In this section I try to find which of 10 crystals that contain gallium has a formation energy of −0.3960 eV/atom to within 0.0100 eV/atom, calculating the formation energy of one candidate after another with PBE in CP2K.

The volume per atom of each candidate is already known from earlier calculations and is listed in the table below.

| candidate | structure | volume per atom (Å³) |
|---|---|---|
| GaP | R-3m | 21.123 |
| GaIn2AsP2 | Imm2 | 25.723 |
| AgGaS2 | I-42d | 22.264 |
| Al4GaIn2As7 | Imm2 | 25.361 |
| LuGa5Co | P4/mmm | 17.026 |
| AlGaSbP | P3m1 | 25.561 |
| Al2Ga6As7P | Cm | 23.494 |
| NaGaBiI | P6_3mc | 45.654 |
| Y3Ga2InN6 | Cm | 13.172 |
| GaInAs2 | R3m | 26.910 |

The choice of candidates was guided by earlier results for crystals that contain gallium, which show that those with a larger volume per atom mostly have a higher formation energy as well.

The first candidate is Y3Ga2InN6, whose formation energy comes out as −0.7989 eV/atom.

This is too low, so the next candidate should have a larger volume per atom: GaInAs2, with a volume per atom of 26.910 Å³, which gives −0.2720 eV/atom.

According to a straight line through the last two results, a volume per atom of about 23.677 Å³ should meet the target. The closest of the remaining crystals is Al2Ga6As7P, with 23.494 Å³, which gives −0.4004 eV/atom.

That is within the tolerance, which identifies this crystal as the one being searched for.